# Finding the pressure that gives NaTaO3 (Pnma) the wanted change in volume per atom

Target for NaTaO3 (Pnma): a change in volume per atom of −2.97 %, within 0.20 %. I change the pressure and calculate each setting with PBEsol in VASP. My runs have to be done at one of 2, 4, 6 and 8 GPa.

I started at 8 GPa and got −5.49 %. My starting point was already at the end of the range, and the result there was too low. That leaves only one direction to go, so the next run was 4 GPa, which gave −2.94 %. Good enough: the result is within tolerance, and I made two runs in total.